The effective electron mass across crystals that contain nitrogen and how to locate a target value

We have 13 crystals that contain nitrogen and want one with an effective electron mass of 0.70 mₑ, give or take 0.04 mₑ. The effective electron mass is calculated with PBE, using CP2K 2026.2, for one crystal at a time. From earlier calculations we already know the band gap of every candidate. These values are collected in the following table.

```
candidate    structure  band gap (eV)
YAl4N5            I4/m            2.5
Ga5InN6             Pm            0.9
Hf3Si3N8           P-6            2.2
Sc2AlN3          P-3m1            0.4
ScAl6InN8         R-3m            1.4
Ca2NF            P-3m1            1.6
YScAl2N4          Pmm2            0.8
Si3GeSn2N8          Pm            1.9
ZrTiSi2N4O2         P1            2.7
Ga2B3P2N3           Cm            1.2
Ti3Si3N8           P-6            1.9
B3PN2             Imm2            0.8
AgNO3              R3m            1.7
```

We can use what is known about crystals that contain nitrogen. In earlier results, those with a larger band gap mostly had a larger effective electron mass, and we choose the next candidate accordingly.

The first candidate is Ti3Si3N8, and its effective electron mass comes out as 1.21 mₑ. That is too high, so we turn to a crystal with a smaller band gap: ScAl6InN8, with 1.4 eV. It gives 0.69 mₑ. This result agrees with 0.70 mₑ within the tolerance, and the search ends with this crystal after two runs.